For Al5In2Sb6As (Cm), we seek the share of Sb replaced by P giving a Young's modulus of 76.85 GPa, with a tolerance of 2.00 GPa, from PET-MAD-S 1.6 calculations carried out in UPET 0.3.1. Calculations are available only at 0, 33.3, 50, 83.3 and 100 %.

The calculation at 83.3 %, the starting point, gives 94.70 GPa.

Since the result exceeds the target and the direction of change is not yet known, a second run follows at 33.3 %, yielding 77.62 GPa.

The result meets the target of 76.85 GPa within the tolerance, ending the search after two runs.